Control of the strain normal to the plane of LaPt3B (P6/mmm) by biaxial strain in the (0001) plane

The target is a strain normal to the plane of -3.16 % ± 0.30 % for LaPt3B (P6/mmm). The required biaxial strain in the (0001) plane is found from r2SCAN runs in VASP 6.6.1. The accessible settings are restricted to -1.6, -0.8, +0.8 and +1.6 %.

A first calculation at -1.6 % yields 2.30 %.
The value is too high. Since a crystal that is stretched in a plane usually gets thinner across it, the next setting is -0.8 %, which gives 1.21 %.
A linear estimate from the last two runs points to about +2.41 %. We run the nearest setting, +1.6 %, and obtain -3.00 %.
This meets the target of -3.16 % within tolerance, ending the search after three runs.